This search concerns 10 crystals of 5 elements, of which one with a mean nearest-neighbour distance within 0.0200 Å of 2.5351 Å is to be found. Each candidate is evaluated separately in VASP 6.6.1 with PBEsol. The candidates and their previously known mean atomic masses are as follows.

| candidate | mean atomic mass (u) |
|---|---|
| Li2Ta2SiGeO10 (C2) | 39.78 |
| La4Al12CuAgAu2 (I4mm) | 72.24 |
| AlGaIn2SbAs3 (Amm2) | 84.11 |
| AlGaIn2As2P2 (Pm) | 67.27 |
| ZnCuAgSnSe4 (I-4) | 83.92 |
| ZnBe3Cd2Te3Se3 (P31m) | 78.08 |
| Al2Cu2TeSeS2 (P1) | 56.47 |
| HfCdCuSnO6 (R3) | 56.91 |
| Zn2Cd2Te2SeS (Pm) | 90.23 |
| CdHg2SnTe2S2 (P4/mmm) | 118.95 |

The choice of candidates is guided by earlier results for crystals of 5 elements, in which a higher mean atomic mass mostly goes with a larger mean nearest-neighbour distance.

1. Starting with HfCdCuSnO6, a value of 2.0646 Å was obtained.
2. As the last result is too low, Zn2Cd2Te2SeS, with a higher mean atomic mass (90.23 u), was calculated next and gave 2.5263 Å.

The target of 2.5351 Å is thereby met within the tolerance, and this crystal is identified as the one sought.